## Which of the crystals of two elements has the wanted mean nearest-neighbour distance

I looked for a crystal among 13 crystals of two elements with a mean nearest-neighbour distance of 2.64 Å within 0.03 Å, calculating one candidate at a time with PET-OMat-S in UPET.

Each candidate's mean atomic mass is known beforehand and listed here.

| candidate | structure | mean atomic mass (u) |
|---|---|---|
| Al3Ir | C2/m | 68 |
| TiCu | WC type | 56 |
| TaZn2 | Cmmm | 104 |
| Al3Ni5 | Cmmm | 47 |
| ZrAu2 | I4/mmm | 162 |
| In3Ni | Immm | 101 |
| YS2 | C2/m | 51 |
| Nb2N | CdI2 type | 67 |
| LaBr3 | P6_3/m | 95 |
| HfMo | CsCl type | 137 |
| CaPt2 | cubic Laves | 143 |
| ZrC | P6_3/mmc | 52 |
| SiO2 | rutile | 20 |

In earlier results for crystals of two elements, the mean nearest-neighbour distance was mostly larger where the mean atomic mass was higher. I took this as the guide for the search.

I started with Nb2N. Its mean nearest-neighbour distance comes out as 2.19 Å.

Below the target. TaZn2 has a higher mean atomic mass, 104 u, and gives 2.76 Å.

The linear estimate from the last two results is a mean atomic mass of about 96 u. The closest remaining candidate is LaBr3, at 95 u, giving 3.11 Å.

Contrary to expectation from mean atomic mass, the result for LaBr3 lies further from the target. The search continues with another candidate. Since the value is too high, the next choice is Al3Ir, whose mean atomic mass is lower at 68 u. The result is 2.62 Å.

So this crystal is the one that was wanted, and no further candidates need to be checked.